The question is which of 10 crystals of two elements has a volume per atom of 12.82 Å³, within 0.30 Å³. I calculate the volume per atom for one candidate at a time with revPBE in GPAW.

Known beforehand is the mean atomic mass of each candidate, as listed here:

\begin{tabular}{lrr}
\hline
candidate & structure & mean atomic mass (u) \\
\hline
GaFe3 & Cu3Au type & 59.31 \\
RuRe & WC type & 143.64 \\
TaC & zinc blende & 96.48 \\
TaCu & R-3m & 122.25 \\
Ge2Sn & P3m1 & 87.99 \\
Al2Pt & CdI2 type & 83.01 \\
GaCo & CsCl type & 64.33 \\
PtSn & NiAs type & 156.90 \\
ZrAs & P6\_3/mmc & 83.07 \\
AlNi & R-3m & 42.84 \\
\hline
\end{tabular}

I guide the choice by a trend seen in earlier results for crystals of two elements: those with a higher mean atomic mass mostly have a larger volume per atom.

My first calculation is for Ge2Sn. It gives 28.57 Å³.

With the result above the target, I go to a lower mean atomic mass and calculate AlNi (42.84 u). It gives 12.84 Å³.

This crystal is the one I was looking for, so the search ends here.